# Searching crystals that contain lanthanum for a target formation energy

11 crystals that contain lanthanum are candidates. Target formation energy: -3.36 eV/atom, within 0.10 eV/atom. Each is calculated in turn with PBE in SIESTA. Known mean atomic mass of the candidates:

| candidate | mean atomic mass (u) |
|---|---|
| LaMgHg2 (Heusler) | 141 |
| LaGa2 (P6/mmm) | 93 |
| La2Al3Ga3Pd4 (P6/mmm) | 83 |
| LaYF6 (P2/m) | 43 |
| La2YScO6 (Pm) | 51 |
| La3Ti2AlO9 (P-3m1) | 46 |
| La2AlCo2As (P4mm) | 83 |
| La2Pd2Pb (P4/mbm) | 140 |
| BaLa2Cu2O6 (I4/mmm) | 58 |
| LaBiO3 (R3c) | 79 |
| LaGaO3 (Imma) | 51 |

For crystals that contain lanthanum, earlier results link a higher mean atomic mass mostly to a higher formation energy, which guides the next choice. First candidate: La2Al3Ga3Pd4, formation energy -0.80 eV/atom. To bring the result down, LaYF6 was tried, having a lower mean atomic mass of 43 u. It gives -4.21 eV/atom. The result is too low, so BaLa2Cu2O6 follows, its mean atomic mass higher at 58 u. Result -2.30 eV/atom. This is too high, so a crystal with a lower mean atomic mass is taken next: La3Ti2AlO9, whose mean atomic mass is 46 u. It gives -3.29 eV/atom. It is within tolerance, so this is the crystal sought.